Among 11 crystals that contain selenium, we looked for a crystal with a longitudinal speed of sound of 4.3 km/s, within 0.1 km/s. Each candidate was calculated separately with PET-OMat-S in UPET. Earlier calculations had given the volume per atom for every candidate. The values were as follows.

| candidate | structure | volume per atom (Å³) |
|---|---|---|
| In2CuAgSe2S2 | P-4 | 25.178 |
| NaAsSe2 | R-3m | 23.699 |
| CdPb3Te3Se | Pmmm | 32.397 |
| Mn2TeSe | P3m1 | 28.960 |
| MgZnSe2 | Pmc2_1 | 25.302 |
| ZnCd2HgSe4 | Cm | 28.440 |
| Na3YMgSe4 | P-43m | 29.369 |
| MgAl4As4Se | R3m | 24.177 |
| Ge3PbTe2SeS | Pm | 27.542 |
| In2AgAsSe2 | I-4m2 | 29.242 |
| Cd3Hg2SeS4 | R3m | 27.210 |

The choice of the next candidate followed earlier results for crystals that contain selenium, in which a larger volume per atom was mostly accompanied by a lower longitudinal speed of sound.

The search began with Mn2TeSe. Its longitudinal speed of sound was calculated as 3.3 km/s.

The result was below the target, and we moved to a smaller volume per atom with MgZnSe2 (25.302 Å³), which gave 4.3 km/s.

This was the crystal in question, found after two runs.